Among 10 crystals of space group P-1 that contain oxygen, which one has a band gap of 5.42 eV, within 0.10 eV? I find out with PBE0@PBE calculations in GPAW, one crystal at a time. For the structures themselves I relied on a prior relaxation with PBEsol.

The following table gives the known mean atomic mass of every candidate.

```
candidate     mean atomic mass (u)
MgWH2O5                       32.2
HfSi2GeO8                     36.3
Li4TeO5                       23.5
SrCaMg2O8                     25.4
Li4SnO4                       23.4
MgMoH2O5                      22.5
Ca2MgP2H4O10                  17.4
Li4GeO4                       18.3
Li4SiO4                       13.3
Na4PbO4                       40.4
```

Among crystals of space group P-1 that contain oxygen, earlier results show that a higher mean atomic mass mostly comes with a smaller band gap. So I use the mean atomic mass to decide which candidate to try. My first calculation is for SrCaMg2O8, which gives 6.09 eV. The result is above the target. I therefore choose MgWH2O5, with a higher mean atomic mass of 32.2 u, and get 7.25 eV. The result for MgWH2O5 moved away from the target, against the rule of thumb, so mean atomic mass is not all that counts. I continue the search. I need a lower value, so I go to a crystal with a higher mean atomic mass. For Na4PbO4, with 40.4 u, I get 3.55 eV. A straight line through the last two results puts the target at a mean atomic mass of about 36.3 u. Of the candidates left, HfSi2GeO8 comes nearest (36.3 u), and it gives 5.47 eV. This is the crystal I was looking for, so the search ends after four runs.